Problem: which of 14 crystals of space group Cm that contain phosphorus has a band gap of 0.553 eV within 0.050 eV? The band gap is calculated one candidate at a time with PBEsol in ABINIT.

Earlier calculations give the following values of formation energy for the candidates.

| candidate | formation energy (eV/atom) |
|---|---|
| Al2GaSb2P | -0.22 |
| B3AsP2 | -0.29 |
| Al3Ga3Sb5P | -0.15 |
| AlGa3In2P6 | -0.35 |
| Ga3In3AsP5 | -0.26 |
| In6PN5 | 0.03 |
| In3AsP2 | -0.19 |
| Al3AsP2 | -0.52 |
| AlGa2AsP2 | -0.42 |
| AlGaIn2AsP3 | -0.31 |
| Ga6PN5 | -0.44 |
| Ga3AsP2 | -0.36 |
| Al2GaSbP2 | -0.34 |
| Ga2In2SbAsP2 | -0.16 |

For crystals of space group Cm that contain phosphorus, earlier results indicate that the band gap is mostly smaller where the formation energy is higher. The search uses this as a guide.

Calculation begins with AlGa3In2P6, which gives 1.251 eV.

The result exceeds the target. The next candidate has a higher formation energy: Al3Ga3Sb5P (-0.15 eV/atom), giving 0.315 eV.

A straight line through the last two results puts the target at a formation energy of about -0.20 eV/atom. Of the crystals left, In3AsP2 comes nearest, with -0.19 eV/atom, and gives 0.262 eV.

The result for In3AsP2 moved away from the target, contrary to the rule of thumb, so the formation energy does not determine the outcome alone. The search continues. Since the value lies below the target, Ga3In3AsP5 is chosen for its lower formation energy of -0.26 eV/atom. It yields 0.543 eV.

This crystal is the one sought, and the search ends after four runs.